Screening crystals of space group Pmm2 that contain selenium for a target maximum zone-centre phonon frequency without LO shift

Which of 12 crystals of space group Pmm2 that contain selenium has a maximum zone-centre phonon frequency without LO shift of 283 cm⁻¹, within 10 cm⁻¹? We calculate the maximum zone-centre phonon frequency without LO shift with MACE-MPA-0 in MACE 0.3.16, one candidate at a time.

The table gives the known mean atomic mass of every candidate.

| candidate | mean atomic mass (u) |
|---|---|
| MgCd2HgSe4 | 95.70 |
| Hg4Te2SeS | 146.07 |
| KGaSeO | 50.95 |
| K2TaNbSe6 | 82.59 |
| Zn6Te2SeS3 | 68.55 |
| ZrHfTi2Se8 | 83.10 |
| Cd4SeS3 | 78.10 |
| Zr2HfGeSe8 | 88.78 |
| TaNbSe5 | 95.53 |
| Be3CdTe3Se | 75.15 |
| Mg6Te2SeS3 | 48.02 |
| Zr4SeO7 | 46.32 |

For crystals of space group Pmm2 that contain selenium, earlier results suggest that the maximum zone-centre phonon frequency without LO shift is mostly lower where the mean atomic mass is higher. We use this as a guide.

The first candidate is Zr4SeO7, and its maximum zone-centre phonon frequency without LO shift comes out as 609 cm⁻¹.

The result lies above the target, so we pick MgCd2HgSe4, whose mean atomic mass of 95.70 u is higher. Its result is 254 cm⁻¹.

We next take Zr2HfGeSe8, whose mean atomic mass of 88.78 u is closest to the linear estimate of 91.67 u from the last two results. It gives 260 cm⁻¹.

A linear estimate from the last two results places the target near a mean atomic mass of 62.25 u. The nearest remaining candidate is Zn6Te2SeS3 (68.55 u), which yields 274 cm⁻¹.

This crystal meets the target within the tolerance, and no further candidates need to be checked.